**Which of the crystals of two elements has the wanted elastic constant C44**

Which of 12 crystals of two elements has an elastic constant C44 of 24.5 GPa, within 2.0 GPa? To find out, the elastic constant C44 is calculated with PET-OMat-S in UPET for one candidate at a time. As a starting point, earlier calculations supply the volume per atom of each candidate, summarised below.

```
candidate	structure	volume per atom (Å³)
Nb7Ru	I4/mmm	17.66
AgPt	NiAs type	16.41
Mn4Al3	I4/mmm	12.04
Cd2Pt	antifluorite	22.52
La4Se3	R-3m	31.16
Si3P4	P6_3/m	21.78
Pd3Pt5	I4/mmm	15.43
Cu3Ru	R-3m	12.51
Cu6Au	R-3m	12.97
MgAu	CsCl type	18.04
GeTe	R3m	28.34
Cu7Rh	P-6m2	13.40
```

The search is guided by a trend seen in earlier results for crystals of two elements, namely that those with a larger volume per atom mostly have a lower elastic constant C44.

Our first calculation is for Si3P4, and the result is 33.9 GPa.

We are above the target, so a crystal with a larger volume per atom comes next. For GeTe, with 28.34 Å³, the value is 23.7 GPa.

GeTe meets the target with 23.7 GPa, after two runs.